Finding the share of S replaced by Se that gives NaYS2 (R-3m) a chosen lattice parameter a

For NaYS2 (R-3m), I searched for the share of S replaced by Se that gives a lattice parameter a of 4.0560 Å within 0.0080 Å, using calculations with PBEsol in the unnamed code. Runs were possible only at 0, 33.3, 50, 83.3 and 100 %, so I had to choose from these values.

At 33.3 %, where I began, the value came out as 3.9862 Å. The first result was too low. To see which direction would bring it up, I also calculated at 83.3 % and got 4.0608 Å.

Since this lies within the tolerance, I took it as the final result and stopped. Between the runs, the value should pass exactly 4.0560 Å at about 80.1 %, according to an interpolation.